**A crystal with a chosen defect formation energy among boron interstitials**

We search 11 boron interstitials for one with a defect formation energy of 2.05 eV within 0.10 eV, calculating the defect formation energy with PET-OMAD-S in UPET for one candidate at a time.

Earlier calculations provide the maximum shift of a host atom for every candidate, as the following table shows.

```
candidate   crystal structure                                                                      defect  max. shift of a host atom (Å)
HfTi2N3                 P-3m1                                            B interstitial, cell of 25 atoms                          0.432
Na2Au2GePb                 Cm                                            B interstitial, cell of 25 atoms                          0.398
NaPt3B                 P6/mmm                                            B interstitial, cell of 31 atoms                          0.104
NiTe                NiAs type  B interstitial, +0.5% biaxial strain in the (0001) plane, cell of 33 atoms                          1.012
Nb3In                   Pm-3n                                            B interstitial, cell of 33 atoms                          0.264
Ti2NO                    R-3m                                            B interstitial, cell of 29 atoms                          1.458
Zr2InC               P6_3/mmc                                            B interstitial, cell of 33 atoms                          0.144
Zr3Ti2Si3            P6_3/mcm                                            B interstitial, cell of 33 atoms                          0.013
ZrAl3                  I4/mmm                                            B interstitial, cell of 33 atoms                          0.449
TaAs                  WC type                                            B interstitial, cell of 37 atoms                          0.177
Al12Mo                   Im-3                                            B interstitial, cell of 27 atoms                          0.188
```

We rely on earlier results for boron interstitials, in which a larger maximum shift of a host atom mostly accompanies a higher defect formation energy, to select among the candidates. The search begins with the B interstitial in HfTi2N3, which yields 4.93 eV. The value exceeds the target, and we choose the B interstitial in Zr3Ti2Si3, whose maximum shift of a host atom is smaller at 0.013 Å. It gives −0.91 eV. A linear estimate from the last two points suggests a maximum shift of a host atom near 0.225 Å. The closest remaining candidate is the B interstitial in Al12Mo, at 0.188 Å, giving 0.80 eV. The last two results place the target at a maximum shift of a host atom of about 0.316 Å on a straight line. Nearest among the remaining crystals is the B interstitial in Nb3In (0.264 Å), which gave 1.42 eV. Since the result is too low, the next candidate has a larger maximum shift of a host atom. For the B interstitial in Na2Au2GePb (0.398 Å), we obtain 2.03 eV. This crystal therefore matches the target of 2.05 eV, and the search stops after five runs.